The task is to find which of 15 crystals that contain tin has an elastic constant C11 of 170 GPa, within 9 GPa. The elastic constant C11 is calculated with MACE-MPA-0 in MACE, one candidate at a time. We begin from the formation energy of the candidates, available from earlier calculations and listed below.

```
candidate            structure  formation energy (eV/atom)
TiSnO3        cubic perovskite                       -2.34
PdSnSe                   P2_13                       -0.48
ZrHfGeSnO6                 R3m                       -2.62
Mg2ZrSnO6               P4/mmm                       -2.10
MnCoSn2                 P6/mmm                       -0.08
InCuSn2                  P-6m2                        0.04
In2AuSn                  P-6m2                       -0.05
CoAgSn2                  P-3m1                        0.01
Ge7Sn2C3                  P3m1                        0.50
HfGe2Sn                    R3m                        0.28
SrTi2SnO6                Fm-3m                       -2.83
MnSnS3                      R3                       -0.44
SnC                     P6_3mc                        0.74
Si3Sn5                    P3m1                        0.15
Cu2Au4Pd3Sn3              P3m1                        0.02
```

Among crystals that contain tin, a higher formation energy has mostly gone together with a lower elastic constant C11 in earlier results, and the search makes use of this.

The search starts with Cu2Au4Pd3Sn3. Its elastic constant C11 is 76 GPa.

The result lies below the target. We therefore turn to a crystal with a lower formation energy, namely PdSnSe (-0.48 eV/atom), and obtain 106 GPa.

The value falls short, so we pick Mg2ZrSnO6, whose formation energy is lower at -2.10 eV/atom. It yields 255 GPa.

The search therefore finishes without finding the crystal it was meant to find. From the values obtained and the rule behind the choice of candidates, one expects that crystal to have a formation energy in the range from -2.10 eV/atom to -0.48 eV/atom. The candidates still untried all lie outside this range. The closest value seen so far is 106 GPa, obtained for PdSnSe.